**Finding a crystal with a set Drude plasma energy among crystals of space group P3m1**

Among 13 crystals of space group P3m1, which reaches a Drude plasma energy of 6.68 eV to within 0.20 eV? Unnamed-code calculations with PBEsol, one candidate at a time, will tell.

For every candidate, the volume per atom is already available from previous calculations and is listed below.

| candidate | volume per atom (Å³) |
|---|---|
| AlCuAg2 | 15.1 |
| Cu2AuSn | 16.4 |
| InAuPtSn | 21.0 |
| AgAu | 16.8 |
| CuPdSnSb | 19.2 |
| TaWMoP3 | 14.6 |
| Cu2RhIr | 12.8 |
| TaNb2MoC2 | 13.4 |
| InCu2Au | 15.7 |
| CuRh | 12.6 |
| TiAl2Ag | 16.2 |
| TiGa2Ag | 16.6 |
| NbAlC2 | 12.2 |

Earlier results for crystals of space group P3m1 show that those with a larger volume per atom mostly have a higher Drude plasma energy. This guides the choice of candidates.

We start with NbAlC2 and obtain 2.60 eV. The result is below the target. We move to a larger volume per atom and take AgAu (16.8 Å³), which gives 8.44 eV. The linear estimate is a volume per atom of about 15.4 Å³. Of the remaining candidates, InCu2Au comes closest with 15.7 Å³, and it gives 6.61 eV. It meets the target 6.68 eV, and the search ends with this crystal.